The search covers 10 crystals of space group P6/mmm and looks for a basal-plane phonon-limited resistivity at 300 K of 18.27 μΩ cm within 0.30 μΩ cm. Each candidate is calculated in turn with r2SCAN in the unnamed plane-wave code.

The following Drude plasma energies come from earlier calculations on the candidates.

```
candidate  Drude plasma energy (eV)
LaCu2                           5.3
SrZn5                           6.0
YB2                             5.2
VB2                             6.2
Hf                              3.5
Ni3AuSn2                        4.7
In2Ni3Sn                        5.1
TaB2                            9.3
NbB2                            8.6
LuB2                            5.9
```

Within crystals of space group P6/mmm, candidates with a higher Drude plasma energy have mostly shown a lower basal-plane phonon-limited resistivity at 300 K in earlier results, which directs the selection.

The first candidate is YB2, with a basal-plane phonon-limited resistivity at 300 K of 14.16 μΩ cm. To raise the result, Hf is tried, with a lower Drude plasma energy of 3.5 eV. It gives 34.94 μΩ cm. A straight line through the last two results puts the target at a Drude plasma energy of about 4.9 eV. Of the remaining candidates, In2Ni3Sn comes nearest (5.1 eV) and gives 18.56 μΩ cm. This crystal is the match, found after three runs.